Finding the shear strain between [110] and [001] that gives Ba2YNbO6 (Fm-3m) a target minimum direct gap

At which shear strain between [110] and [001] does the minimum direct gap of Ba2YNbO6 (Fm-3m) reach 4.778 eV, within 0.010 eV? Calculations with HSE06@PBE in GPAW 26.7.0 answer this. Each crystal structure had been relaxed with PBEsol beforehand. Calculations are available only at the following settings: 0, +1.8, +3.6 and +5.4 %.

The first run, at 0 %, gives 4.910 eV. Starting at an extreme setting gave a value above the target. The remaining candidates therefore all lie on one side, and +3.6 % is tried next. The result is 4.774 eV. With this value inside the tolerance, no further runs are needed.